# Setting the density of GaAs (wurtzite) through the strain along [0001] under uniaxial stress

For GaAs (wurtzite), the strain along [0001] under uniaxial stress is sought at which the density comes to 4.994 g/cm³ within 0.006 g/cm³. The runs use MACE-MPA-0 in MACE. Calculations are available only at the following settings: 0, +1.2, +2.4 and +3.6 %.

Starting at 0 %, the value comes out as 5.067 g/cm³. It is known that stretching a crystal usually lowers its density. As the value is too high, the search moves to +1.2 % and obtains 5.030 g/cm³.

A straight line through the last two runs reaches the target at about +2.4 %. The nearest available setting, +2.4 %, gives 4.992 g/cm³. The value falls inside the tolerance around the target, 4.994 g/cm³, and the search ends.